Which of the crystals of three elements has the wanted shear modulus?

We have 11 crystals of three elements. We look for one with a shear modulus of 40.0 GPa, within 3.0 GPa. Each candidate is calculated separately with PET-OMat-S+D3(BJ), using UPET. The table lists the mean nearest-neighbour distance for each candidate. These values come from earlier calculations.

| candidate | structure | mean nearest-neighbour distance (Å) |
|---|---|---|
| CsMgSb | P4/nmm | 3.2136 |
| TaReS4 | Pm | 2.4054 |
| Cs3LiGe4 | Pnma | 3.0002 |
| In4B3P7 | Cm | 2.1564 |
| Si3Ge3N8 | P-6 | 1.7660 |
| W2TeS3 | Pmc2_1 | 2.4587 |
| WMo3S8 | P-6m2 | 2.3998 |
| TiSn2S6 | C2/m | 2.5023 |
| VCoSi | half-Heusler | 2.3222 |
| Hg2SeS | Cc | 2.5919 |
| ZnHg3Se4 | Cm | 2.5640 |

To choose, we look at earlier results for crystals of three elements. There, a lower shear modulus mostly goes with a larger mean nearest-neighbour distance. The first candidate is ZnHg3Se4. Its shear modulus comes out as 13.9 GPa. We are too low. A crystal with a smaller mean nearest-neighbour distance should help. VCoSi has 2.3222 Å and gives 97.8 GPa. Fit a straight line to the last two results. The target then lies at a mean nearest-neighbour distance of roughly 2.4888 Å. So we take TiSn2S6, whose mean nearest-neighbour distance is 2.5023 Å. It gives 23.4 GPa. A straight line through the last two results puts the target at a mean nearest-neighbour distance of about 2.4621 Å. Of the crystals left, W2TeS3 comes nearest, with 2.4587 Å. It gives 38.7 GPa. This crystal meets the target of 40.0 GPa. We stop after four runs.